# Finding the right share of Ge replaced by Si for the volume per atom of Ge (diamond)

The aim was a volume per atom of 24.1 Å³ for Ge (diamond), within 0.2 Å³, by adjusting the share of Ge replaced by Si. All runs were PBE calculations in CP2K. The calculations can only be run at 0, 12.5, 50, 75 and 100 %.

To begin with I did a run at 12.5 % and got 23.6 Å³. Too low, then, though from one point there's no telling which way to go. I therefore did a second run at 75 %, which came out at 21.2 Å³.

Moving that way made matters worse, so the next run was on the other side, at 0 %, and it came out at 24.2 Å³. That falls within the tolerance, so no further runs were needed. Interpolating between the runs, exactly 24.1 Å³ would be reached at about 2.1 %.